Here I look among 13 crystals that contain magnesium for one with a band gap of 4.0 eV within 0.2 eV, calculating each candidate in turn with WC in SIESTA. Before these calculations, I relaxed the crystal structures with PBEsol.

For every candidate the mean atomic mass is known beforehand:

| candidate | structure | mean atomic mass (u) |
|---|---|---|
| MgZn2CdO4 | P3m1 | 41.4 |
| MgGa4CdO8 | R3m | 38.8 |
| Mg6CuAu | P4/mmm | 50.8 |
| Mg2CdO3 | P3m1 | 34.8 |
| MgCdB4H16 | Cmm2 | 8.9 |
| MgSiN2 | Pna2_1 | 20.1 |
| Mg4ZrTiO8 | C2/m | 26.0 |
| MgAl2O4 | spinel | 20.3 |
| MgGaInO4 | R3m | 39.0 |
| Sr2MgWO6 | Fm-3m | 47.9 |
| MgCdCuO3 | Cmcm | 41.4 |
| MgCdHgO3 | Cmc2_1 | 64.2 |
| Mg4SiGeO8 | P3m1 | 23.3 |

In earlier results for crystals that contain magnesium, the band gap is mostly smaller when the mean atomic mass is higher. This tells me which candidate to try.

I begin with MgGaInO4 and get a band gap of 2.0 eV. The value is too low, so the next candidate is Mg4SiGeO8, with a lower mean atomic mass of 23.3 u. It yields 3.9 eV. That matches the target of 4.0 eV within the tolerance, so I stop here.